Finding the pressure that gives W3MoSi8 (C2/m) a chosen lattice parameter a

What pressure gives W3MoSi8 (C2/m) a lattice parameter a of 12.3598 Å, within 0.0070 Å? PBEsol calculations in GPAW 26.7.0 provide the answer. Calculations are available only at 0, 2, 4 and 8 GPa.

Starting at 0 GPa, the value is 12.3991 Å. The value so far is too high. Since pressure usually shortens the lattice parameters, the next setting is 4 GPa, which gives 12.3307 Å.

The last two runs, joined by a straight line, point to about 2.3 GPa. At 2 GPa, the nearest available setting, the value is 12.3643 Å. The search therefore ends, since the result is within the tolerance.